Tuning the lattice parameter a of Bi2TeO6 (Cmce) by varying the pressure

In this example, the pressure is sought at which the lattice parameter a of Bi2TeO6 (Cmce) reaches 5.3514 Å, within 0.0040 Å. The question is answered by calculations with PBEsol in VASP 6.6.1. Calculations can be run only at the following settings: 0, 3, 6 and 9 GPa.

To begin with, a calculation is made at 0 GPa. It gives 5.3876 Å.

The result obtained so far is too high. This can be corrected by using the fact that pressure usually shortens the lattice parameters. On that basis 6 GPa is chosen, giving 5.3256 Å.

A linear estimate from the last two runs puts the target at about 3.5 GPa. Since the nearest setting that can be used is 3 GPa, the next run is made there. It gives 5.3539 Å.

This is within the tolerance, so the search is complete.

The table below summarises the runs described above, listed in the order in which they were performed.

```
pressure (GPa)   a (Å)
0               5.3876
6               5.3256
3               5.3539
```